Target: a volume per atom of 26.937 Å³ for CaMg2Sb2 (P-3m1), within 0.200 Å³. Variable: pressure. Method: PBEsol in SIESTA. Only the following settings are available: 0, 2, 4, 6 and 8 GPa.

Start at 0 GPa. Result: 27.934 Å³. Because pressure lowers the volume per atom and the current value is too high, the next setting to try is 2 GPa. This yields 26.813 Å³. The target was 26.937 Å³. This result is within the tolerance, so the search ends.